I am searching for the pressure that brings the lattice parameter a of H11C19 (P2_1/c) to 11.079 Å, within 0.030 Å. Each run is an r2SCAN+D3(BJ) calculation in the unnamed code. Runs are possible at 0, 0.5, 1 and 2 GPa and at no other setting.

I started at 1 GPa and got 11.291 Å. Result is too high. From physics, pressure usually shortens the lattice parameters. Next I ran 2 GPa, and it gave 11.085 Å. Close enough to 11.079 Å. Search done.